Task: find the biaxial strain in the (100) plane at which the in-plane stress of Zr3HfC2N2 (Cm) reaches -7.3 GPa, within 0.7 GPa. Each trial is a PET-MAD-S 1.6 calculation in UPET. For this exercise, the available settings are limited to -1.5, -0.75, +0.75 and +1.5 %.

We start at +0.75 % and obtain 3.4 GPa. So far the result is too high, and it is known that more stretching needs more tensile stress. The search therefore continues with -1.5 % and obtains -7.1 GPa. With this, the result is within the tolerance and we stop after two runs.